Goal: a mean nearest-neighbour distance of 2.59 Å (tolerance 0.01 Å) for Ti (P6/mmm), by adjusting the pressure. Method: PET-OMAD-S in UPET. Calculations can be carried out at 0, 3, 6 and 12 GPa and at no other setting.

I started at 0 GPa and obtained 2.67 Å. So far the result is too high. It is known that pressure usually brings the atoms closer together. On that basis I continued with 6 GPa, which gave 2.63 Å. From a straight line through the last two runs I expected the target near 12.0 GPa. The run at 12 GPa, the nearest setting, gave 2.59 Å. The result lies within the tolerance of the target, so no further runs are needed.